Target: an electronic permittivity of 7.809 for SiGe3C4 (P-43m), within 0.005. Setting varied: strain along [001] under uniaxial stress. Each run is calculated with PBEsol in Quantum ESPRESSO 7.5. Only the settings -1, 0, +1 and +2 % are supported for runs.

At 0 %, the first run yields 7.781. This is too low, and one run does not show which way to go. A second run at +2 % gives 7.851.

The linear estimate from the last two runs is about +0.8 %. The run at +1 %, the closest available setting, gives 7.811. The result matches the target 7.809 within the tolerance, so no further runs are needed.